Calculations with HSE06+D3(BJ), run in the unnamed code, can tell us at which share of Zr replaced by Ti the band gap of ZrSeS (P6_3mc) comes to 0.526 eV, within a tolerance of 0.060 eV. These calculations start from structures that had already been relaxed, using r2SCAN+D3(BJ) rather than the method applied here. The calculations can only be carried out at a fixed set of settings, namely 0, 25, 50 and 75 %.

At 25 %, the starting point, the result is 0.960 eV. The value is above the target, but from one run we cannot yet tell which way the setting should change. A second run at 75 % gives 0.410 eV. The target lies between the results at 25 % and 75 %, so the next run is at 50 %, between the two. It gives 0.685 eV. The target of 0.526 eV lies between the results for 50 % and 75 %, two neighbouring settings, but neither of them comes within the tolerance. The closer of the two is 75 %, with 0.410 eV. A straight line drawn between the two results would reach the target at about 64 %.